Among 8 crystals of the CsCl type, I searched for the one whose density of states near the Fermi level is 0.584 states/eV per atom, with a tolerance of 0.040 states/eV per atom. I calculated the density of states near the Fermi level for each candidate in turn using optB88-vdW in VASP 6.6.1. The atomic positions and cell shapes come from a relaxation that I had done before with PBEsol.

The candidates and their known mean atomic mass are given in the following table.

\begin{tabular}{lr}
\hline
candidate & mean atomic mass (u) \\
\hline
ReW & 185 \\
NbW & 138 \\
MnSi & 42 \\
TiCo & 53 \\
WMo & 140 \\
FeNi & 57 \\
NiPd & 83 \\
NiW & 121 \\
\hline
\end{tabular}

Earlier results for crystals of the CsCl type show that those with a higher mean atomic mass mostly have a lower density of states near the Fermi level. I used this to guide my choice.

1. I began the search with WMo and obtained 0.522 states/eV per atom.
2. Because the result was too low, I looked for a lower mean atomic mass and chose NbW at 138 u. I got 0.560 states/eV per atom.

This crystal matches the target of 0.584 states/eV per atom within the tolerance, which ended my search.